The target is a maximum zone-centre phonon frequency without LO shift of 307.84 cm⁻¹, within 20.00 cm⁻¹, among 8 crystals that contain aluminium. Each candidate is calculated in turn with PBE+D3(BJ), using Quantum ESPRESSO.

The table lists the volume per atom for each candidate, known from earlier calculations.

| candidate | volume per atom (Å³) |
|---|---|
| AlClO (Pmmn) | 15.0 |
| Al2TeSe (R3m) | 27.3 |
| AlOF (Pmmn) | 10.2 |
| Al2PBr (R3m) | 25.6 |
| LiAlTe2 (R-3m) | 23.2 |
| LiAlO2 (R-3m) | 8.0 |
| AlSb (zinc blende) | 29.0 |
| Al4SeS3 (P3m1) | 22.2 |

Among crystals that contain aluminium, a larger volume per atom has mostly gone with a lower maximum zone-centre phonon frequency without LO shift in earlier results, and the search uses this to choose.

The first candidate is LiAlTe2, with a maximum zone-centre phonon frequency without LO shift of 349.44 cm⁻¹. Too high a value calls for a larger volume per atom. The candidate Al2PBr, with 25.6 Å³, is calculated next and gives 482.58 cm⁻¹. The rule of thumb fails for Al2PBr, whose result moved away from the target. The search continues with this in mind, as volume per atom is not all that matters. With the result too high, AlSb is chosen for its larger volume per atom of 29.0 Å³. It returns 316.08 cm⁻¹. This is the crystal the search was looking for, found after three runs.